This search asks which of 13 crystals of space group P4/nmm has an elastic constant C11 of 96 GPa to within 7 GPa. Candidates are calculated one by one with PET-OMAD-S, using UPET. Earlier calculations give the volume per atom for every candidate, as listed here.

| candidate | volume per atom (Å³) |
|---|---|
| LiBe2CdGe | 15.28 |
| PdMoGe | 15.44 |
| KPbSb | 38.33 |
| ZrVN | 12.49 |
| NaMgSb | 26.96 |
| CsCdSb | 35.26 |
| WSe3 | 32.35 |
| ZrTaSi | 17.81 |
| CaAgTeF | 20.12 |
| RbMgBi | 35.03 |
| NaAlSi | 20.55 |
| HfGeSe | 18.32 |
| NaGaSi | 20.72 |

The choice is guided by a trend seen in earlier results for crystals of space group P4/nmm: a larger volume per atom mostly means a lower elastic constant C11. First we calculate NaMgSb and obtain 61 GPa. This is too low, so we go to a crystal with a smaller volume per atom: NaGaSi, whose volume per atom is 20.72 Å³. It gives 55 GPa. With NaGaSi, we moved away from the target, which the rule of thumb did not predict. The volume per atom alone does not decide the outcome. The search continues. We need a higher value, so we choose HfGeSe with its smaller volume per atom of 18.32 Å³. It gives 184 GPa. A linear estimate from the last two results places the target near a volume per atom of 19.96 Å³. The closest remaining candidate is CaAgTeF, with 20.12 Å³. It gives 95 GPa. So this is the crystal that matches the target of 96 GPa, and the search ends.